Calculations with r2SCAN+D3(BJ) in VASP are made, one candidate after another, to find which of 13 crystals that contain potassium reaches a band gap of 4.360 eV within 0.200 eV. For each of the candidates, the volume per atom is already known from previous calculations and is shown below.

| candidate | structure | volume per atom (Å³) |
|---|---|---|
| K2ZnH2Br2 | P4/mmm | 22.976 |
| K2CdI2F2 | P4/mmm | 30.043 |
| K4Ga4Se7S | P3m1 | 29.405 |
| K2S | antifluorite | 33.036 |
| KP3 | I4/mcm | 45.599 |
| K3ZnH5 | I4/mcm | 16.627 |
| KLaO2 | R-3m | 18.295 |
| KAg2PS4 | I-42m | 21.963 |
| RbKGeF6 | P3m1 | 14.531 |
| K2SrH2Br2 | P4/mmm | 31.777 |
| K2SeBr3Cl3 | R-3m | 28.725 |
| KBiO2 | R-3m | 17.138 |
| K6ZnCdH10 | I-42m | 17.391 |

For crystals that contain potassium, previous results indicate that the band gap is mostly smaller where the volume per atom is larger. The choice of the next candidate is based on this trend.

For KP3, the first candidate, the calculation yields 0.000 eV.

Being too low, this result points to a crystal with a smaller volume per atom. The choice falls on K2SeBr3Cl3 (28.725 Å³), which yields 2.192 eV.

A smaller volume per atom is called for, as the last value was too low. For K6ZnCdH10, with a volume per atom of 17.391 Å³, the calculation gives 4.059 eV.

On a linear estimate from the two most recent results, the target corresponds to a volume per atom near 15.564 Å³. The closest remaining candidate is RbKGeF6, at 14.531 Å³. Its result is 7.090 eV.

A straight line through the preceding two results points to a volume per atom of about 17.107 Å³. The candidate nearest this value is KBiO2 (17.138 Å³), for which 1.192 eV is obtained.

Drawing a straight line through the last two points, one expects the target at a volume per atom of roughly 15.738 Å³. K3ZnH5, with 16.627 Å³, lies nearest to this and yields 4.168 eV.

Since this result is within the tolerance, the crystal in question is the one looked for.